Among 9 crystals that contain tin, one with an effective hole mass of 1.91 mₑ to within 0.06 mₑ was sought. Candidates were calculated one at a time with PW91 in VASP 6.6.1.

Each candidate's band gap has been obtained in earlier calculations. The values are summarised in the following table.

| candidate | structure | band gap (eV) |
|---|---|---|
| Si3SnO8 | P2/m | 2.76 |
| ZrHfSnO6 | P3m1 | 2.54 |
| Y2TiSnO6 | R32 | 0.91 |
| Zn2SiSnN4 | Pc | 1.18 |
| SnPbB2O6 | R-3 | 3.12 |
| Si7Ge8Sn | P-4m2 | 0.34 |
| Cd2SnPb2Se5 | R3m | 0.43 |
| GeSnO4 | Cmmm | 0.61 |
| Zn4Si2GeSnN8 | P1 | 1.74 |

Since, for crystals that contain tin, a larger band gap has mostly been found together with a larger effective hole mass, this trend served as a guide for the choice.

First in line is Zn4Si2GeSnN8, yielding 0.63 mₑ. Since the value is below the target, the next choice is SnPbB2O6, whose band gap is larger at 3.12 eV. The result is 1.89 mₑ. This crystal is therefore the one sought, and the search ends here.